Adjusting strain along [111] under uniaxial stress to reach a target transverse strain in BeSe (zinc blende)

The task is to find the strain along [111] under uniaxial stress that brings the transverse strain of BeSe (zinc blende) to 0.19 % within 0.03 %. To this end, calculations were performed with LDA in GPAW 26.7.0. It should be noted that results can be obtained only at -1.5, -0.75, +0.75 and +1.5 %.

The initial run was made at -0.75 % and produced 0.13 %.

The value obtained so far is too low. Since a crystal that is stretched in one direction usually shrinks across it, the next run was made at -1.5 %, which gives 0.27 %.

No setting meets the tolerance. The neighbouring settings -1.5 % and -0.75 % give results on either side of the target of 0.19 %, but neither lies close enough to it. The closer of the two is -0.75 %, at 0.13 %. Linear interpolation between the two results places the target at approximately -1.07 %.